Our goal is a minimum direct gap of 1.96 eV for Ga2O3 (C2/m), within 0.03 eV, and the setting we can change is the biaxial strain in the (001) plane. We find it by running LDA calculations in CP2K 2026.2. It helps to know from the start that runs are possible only at -2, -1, 0, +1 and +2 % and at no setting in between.

Our first calculation is at 0 %, and the result is 2.27 eV.

The value is above the target. With only one result, we do not yet know which direction lowers it, so we try -2 % next and get 2.50 eV.

A linear estimate from the last two runs puts the target at about +2.7 %. The nearest setting we can use is +2 %, which gives 1.96 eV.

This run, at +2 %, gives 1.96 eV and so meets the target. We are done after three runs.